## Reaching a target maximum zone-centre phonon frequency without LO shift in Pt2NCl (P-4m2) by varying the biaxial strain in the (001) plane

The task is to find the biaxial strain in the (001) plane that brings the maximum zone-centre phonon frequency without LO shift of Pt2NCl (P-4m2) to 738.80 cm⁻¹, within 0.60 cm⁻¹. Each run is a PBEsol calculation in SIESTA. Runs are available only at -1.6, -0.8, 0, +0.8 and +1.6 %.

The starting point is 0 %. There the value is 741.18 cm⁻¹.

The value lies above the target. One point does not fix the direction. So we try +0.8 % next, which gives 738.38 cm⁻¹.

The target was 738.80 cm⁻¹. This result lies within the tolerance, so we stop after two runs.

To hit exactly 738.80 cm⁻¹, interpolation suggests a setting of about +0.680 %.